Among 15 crystals that contain tellurium, the search looks for a band gap of 2.933 eV, within 0.070 eV. Each candidate receives its own calculation with PBE0 in VASP 6.6.1. The calculations use crystal structures relaxed beforehand with another method, PBE.

For every candidate, the mean atomic mass is already known and appears in the table.

| candidate | structure | mean atomic mass (u) |
|---|---|---|
| BeTe | wurtzite | 68 |
| Zn2TeSe | P3m1 | 84 |
| Zn3HgTe2SeS | Cm | 95 |
| Hg4TeSe2S | P3m1 | 140 |
| MgZnTe2 | P3m1 | 86 |
| ZnHgTeS | R3m | 106 |
| MgSnPb4Te6 | P-3m1 | 145 |
| ZnCdTe2 | P3m1 | 108 |
| Cd2TeS | P-4m2 | 96 |
| SnPbTe2 | R-3m | 145 |
| MgCdHg2Te3S | Pm | 119 |
| BeCdTeSe | Pmm2 | 82 |
| SrLi3AlTe4 | P-43m | 72 |
| Zn3CdTe4 | P3m1 | 102 |
| RbK3Te4Se | Imm2 | 88 |

Earlier results for crystals that contain tellurium show that those with a higher mean atomic mass mostly have a smaller band gap. This guides the choice of candidates.

Hg4TeSe2S comes first and gives 0.683 eV. Since the value lies below the target, the search picks BeTe, whose mean atomic mass of 68 u is lower. It gives 3.616 eV. Too high. A candidate with a higher mean atomic mass follows, namely RbK3Te4Se at 88 u, and yields 1.804 eV. A straight line through the last two results puts the target at a mean atomic mass of about 76 u. Among the remaining candidates, SrLi3AlTe4 comes nearest (72 u) and gives 2.922 eV. The crystal therefore fits the target, which ends the search.